For 11 crystals that contain silicon, the question is which one has a minimum direct gap of 5.47 eV, give or take 0.20 eV. The minimum direct gap of each candidate is calculated in turn with rev-vdW-DF2 in CP2K 2026.2. The table below lists the mean nearest-neighbour distance of each candidate, taken from earlier calculations.

| candidate | mean nearest-neighbour distance (Å) |
|---|---|
| SiSnC2 (P-6m2) | 1.95 |
| SiSn (wurtzite) | 2.63 |
| SiO2 (Fd-3m) | 1.62 |
| SnSiO4 (F-43m) | 1.67 |
| Si5GeN8 (I-4) | 1.76 |
| SiS2 (C222_1) | 2.15 |
| SiTe2 (I-42d) | 2.56 |
| Si2GeO6 (C2) | 1.65 |
| Si2GeN4 (R3m) | 1.86 |
| SiSnSe2S2 (P2/m) | 2.46 |
| SiPbC2 (P-6m2) | 1.99 |

Guided by earlier results for crystals that contain silicon, the search assumes that a larger mean nearest-neighbour distance mostly means a smaller minimum direct gap. A first calculation for SiS2 yields a minimum direct gap of 2.56 eV. With the result too low, Si2GeO6 follows, having a smaller mean nearest-neighbour distance of 1.65 Å. It gives 4.63 eV. That is too low, so a crystal with a smaller mean nearest-neighbour distance comes next: SiO2 (Fd-3m), with 1.62 Å. It gives 6.72 eV. The search closes here with no crystal found, after three runs. Expected range for mean nearest-neighbour distance, from the results and the search rule: 1.62 Å to 1.65 Å. No candidate that is still untried lies within it. Closest result: 4.63 eV, for Si2GeO6.